Sought: a crystal, out of 11 crystals that contain bismuth, whose elastic constant C44 is within 0.90 GPa of 46.04 GPa. Method: PBE. Program: VASP 6.6.1. One candidate per run.

The candidates and their formation energy, taken from earlier calculations:

```
candidate             formation energy (eV/atom)
Ba2BiSbO6 (Fm-3m)                        -2.0274
Sr6BiPN2 (Fm-3m)                         -0.8200
LiBiTe2 (R-3m)                           -0.5249
Sr6BiAsN2 (Fm-3m)                        -0.8667
Sr6BiSbN2 (Fm-3m)                        -0.8993
Al4BiSb3 (P-4m2)                         -0.0996
Ga3BiAs2 (I-4m2)                         -0.1743
K2Mg2BiSb (P4mm)                         -0.5371
Ga3BiP2 (I-4m2)                          -0.1740
YPdBi (half-Heusler)                     -0.9470
Al4Bi2SbP (P3m1)                         -0.0739
```

In earlier results for crystals that contain bismuth, formation energy and elastic constant C44 mostly move in opposite directions, with a higher formation energy corresponding to a lower elastic constant C44. Candidates are chosen accordingly.

Run 1: Ga3BiAs2, elastic constant C44 33.82 GPa.

Too low. Moving to a lower formation energy, Sr6BiPN2 (-0.8200 eV/atom) is calculated next and gives 35.67 GPa.

This is too low, so a crystal with a lower formation energy is next: YPdBi, with a formation energy of -0.9470 eV/atom. It gives 38.66 GPa.

The result is too low. Ba2BiSbO6, with a lower formation energy of -2.0274 eV/atom, follows and gives 46.38 GPa.

With a deviation from 46.04 GPa inside the tolerance, this crystal is the one sought.